We want to find the biaxial strain in the (0001) plane at which Mg2ZnO3 (P-3m1) has a density of 4.789 g/cm³, give or take 0.009 g/cm³. To get there, we run PBEsol in VASP. The runs are limited to -2.4, -1.6, -0.8 and 0 %, with nothing in between.

We start at -1.6 % and get 4.847 g/cm³. So far the result is too high. The physics helps here: stretching a crystal usually lowers its density. Following that, we pick 0 %, which comes out at 4.733 g/cm³. A straight line through the last two runs hits the target at about -0.79 %. The nearest setting we can use is -0.8 %, which gives 4.789 g/cm³. This result meets the target within the tolerance, and with three runs made, we're finished.